The aim is to find the share of K replaced by Cs at which KCl (rock salt) has a volume per atom of 30.4 Å³ within 0.5 Å³, using PET-OMAD-S calculations in UPET 0.3.1. Runs are available only at 0, 25, 50, 75 and 100 %.

We begin at 100 % and obtain 40.9 Å³.

A run at one limit of the range gave a value that is too high. The search can only move inward from there. Next comes 75 %, with a result of 39.0 Å³.

The step helped but did not suffice. At 50 %, further along, the result is 36.6 Å³.

The last step went the right way but not far enough, so the next run is at 0 %. It gives 30.4 Å³.

This meets the target of 30.4 Å³ within the allowed deviation. No further runs are needed.